Our task is to find, among 11 crystals of space group P-3m1, a crystal whose bulk modulus is 174.00 GPa, within 9.00 GPa. We use PET-OMat-S in UPET 0.3.1 and calculate one candidate after another.

Before we start, it helps to look at the mean nearest-neighbour distance of each candidate. These values come from earlier calculations:

| candidate | mean nearest-neighbour distance (Å) |
|---|---|
| Cs2MgTiBr6 | 2.945 |
| NiPtTe2 | 2.711 |
| CrGeTe2 | 2.913 |
| Ag2Pb3 | 3.070 |
| GaNi9Ge2 | 2.517 |
| AlGa2N3 | 2.092 |
| MnCo2RuPb2 | 2.670 |
| BaCaLi2Sb2 | 3.028 |
| RuMo5N6 | 2.159 |
| Hf2VO6 | 2.127 |
| Ni7RuSi4 | 2.342 |

We can use a trend seen in earlier results for crystals of space group P-3m1. Those with a larger mean nearest-neighbour distance mostly have a lower bulk modulus, which tells us where to look.

For Cs2MgTiBr6, the first one we try, the bulk modulus is 11.99 GPa. Too low. So we look for a smaller mean nearest-neighbour distance and choose Ni7RuSi4, at 2.342 Å. Its result is 211.63 GPa. With a straight line through the last two results, the target should be at a mean nearest-neighbour distance of about 2.456 Å. Nearest to that among the rest is GaNi9Ge2, at 2.517 Å, which gives 185.71 GPa. A linear estimate based on the last two results points to a mean nearest-neighbour distance of about 2.596 Å. We pick MnCo2RuPb2, whose mean nearest-neighbour distance of 2.670 Å is nearest among the remaining crystals, and get 127.93 GPa. This search ends without finding the crystal we wanted. According to the results so far and the rule we used to choose candidates, its mean nearest-neighbour distance should lie between 2.517 Å and 2.670 Å. None of the untried candidates has a mean nearest-neighbour distance in that range. Over all four runs, the closest result was the one for GaNi9Ge2, at 185.71 GPa.